**Screening sheets that contain lead for a target electron affinity**

Which of 11 sheets that contain lead has an electron affinity of 3.92 eV, within 0.08 eV? I calculate the electron affinity with PBE in CP2K 2026.2, one candidate at a time.

The mean nearest-neighbour distance of each candidate is known from earlier calculations and is listed below.

```
candidate  mean nearest-neighbour distance (Å)
PbBi2Te4                                3.1657
Sn2Pb2S3O                               2.4654
AgPb4ClO4                               2.3279
PbSb2Te4                                3.1268
SnPbO2                                  2.3103
PbCl2                                   2.9559
Sn2Pb2SO3                               2.2641
CdPbBr4                                 2.8757
SnPbI4                                  3.2462
PbF2                                    2.5079
PbSe                                    2.8400
```

Earlier results for sheets that contain lead show that those with a larger mean nearest-neighbour distance mostly have a larger electron affinity. I use this to choose the next candidate.

1. I start with Sn2Pb2SO3, which gives 2.34 eV.
2. Since this falls short, the next candidate should have a larger mean nearest-neighbour distance. I choose CdPbBr4, at 2.8757 Å, and get 3.89 eV.

This is the crystal I was looking for, so the search ends here.